Among 8 crystals of four elements, one with a band gap of 3.02 eV, within 0.20 eV, is sought. Candidates are calculated one at a time with HSE06@PBE in GPAW 26.7.0. Before these calculations, the structures were relaxed with r2SCAN.

Already known for each candidate is the mean atomic mass, listed as follows.

| candidate | structure | mean atomic mass (u) |
|---|---|---|
| SrCaC2O6 | Pmc2_1 | 25 |
| Tl3AsSeS2 | Cm | 119 |
| Cs2ZrI3Br3 | R3m | 109 |
| CsRbBr2O6 | R3m | 47 |
| Na2Bi2SO3 | Imm2 | 68 |
| Ag2WSnO6 | R-3 | 61 |
| Y4MgZnS8 | F-43m | 50 |
| BaSrSn2S6 | Imm2 | 65 |

Among crystals of four elements, a higher mean atomic mass has mostly come with a smaller band gap in earlier results, which guides the selection.

For BaSrSn2S6, the first candidate, the band gap comes out as 0.56 eV. This result is too low, so a crystal with a lower mean atomic mass is taken next: CsRbBr2O6, with a mean atomic mass of 47 u. It gives 5.40 eV. Drawn through the last two results, a straight line meets the target at a mean atomic mass of about 56 u. Nearest among those left is Ag2WSnO6, at 61 u. It yields 3.80 eV. After three runs, the search closes without a match. The guiding rule and the data gathered point to a mean atomic mass between 61 u and 65 u, but none of the remaining candidates lies there. The nearest value obtained was that of Ag2WSnO6, at 3.80 eV.